# The density of states near the Fermi level across crystals that contain tantalum and the search for a target value

The task is to find, among 11 crystals that contain tantalum, a crystal whose density of states near the Fermi level is 0.350 states/eV per atom within 0.020 states/eV per atom. The calculations use r2SCAN in the unnamed code. They are done one candidate at a time. Each candidate's mean atomic mass is known in advance, as follows:

\begin{tabular}{lrr}
\hline
candidate & structure & mean atomic mass (u) \\
\hline
TiTaV2Ge2 & P4mm & 79 \\
TiTa2Nb2N5 & R3m & 67 \\
TaWC2 & P3m1 & 97 \\
TaAlCuAg & P4mm & 95 \\
TaVGe & P4/nmm & 102 \\
Ba2ZrTaO6 & Fm-3m & 64 \\
TaCu5 & C2/m & 83 \\
TaC2 & P6/mmm & 68 \\
TaAl2Ru & I-4m2 & 84 \\
Ta2NbVN4 & Pmm2 & 70 \\
Ta3Nb2 & I4/mmm & 146 \\
\hline
\end{tabular}

Earlier results on crystals that contain tantalum help here. Where the mean atomic mass is higher, the density of states near the Fermi level is mostly higher. The next candidate is chosen on this basis. The search begins with TaAl2Ru, which gives 0.413 states/eV per atom. We are above the target. We pick a crystal with a lower mean atomic mass. That is TaCu5, with 83 u, and it gives 0.361 states/eV per atom. The target was 0.350 states/eV per atom. This crystal meets it, so the search stops here.